Biaxial strain in the (100) plane as a control on the density of TiO2 (C2/m)

For TiO2 (C2/m), we search for the biaxial strain in the (100) plane that yields a density of 3.677 g/cm³ within 0.004 g/cm³, running PBEsol calculations in VASP 6.6.1. We restrict the runs to -0.75, 0, +0.75 and +1.5 %, and no intermediate settings are computed.

The search starts at 0 %, where the result is 3.732 g/cm³. The search now has a value that is too high. Because stretching a crystal usually lowers its density, it turns to +0.75 %, and this run produces 3.705 g/cm³. Drawing a straight line through the two latest results puts the target near +1.53 %. At +1.5 %, the closest setting on offer, the result is 3.678 g/cm³. This is within the tolerance of the target value, so the search ends.

For reference, the table below gives the full sequence of runs described so far.

```
strain (%),density (g/cm³)
0,3.732
0.75,3.705
1.5,3.678
```